Determination of the strain along [001] under uniaxial stress at which Ga2SbAs (P-4m2) attains a target uniaxial stress

The aim was to find the strain along [001] under uniaxial stress for which the uniaxial stress of Ga2SbAs (P-4m2) equals -0.62 GPa to within 0.06 GPa. To this end, PW91 calculations were run with SIESTA. Only the settings -1, -0.5, +0.5 and +1 % can be used for the runs.

The first run, at -0.5 %, gave -0.32 GPa.

A value that is too high has been obtained up to this point. Since more stretching needs more tensile stress, the setting -1 % is selected next, and the result is -0.61 GPa. This lies within the tolerance, and the search is ended.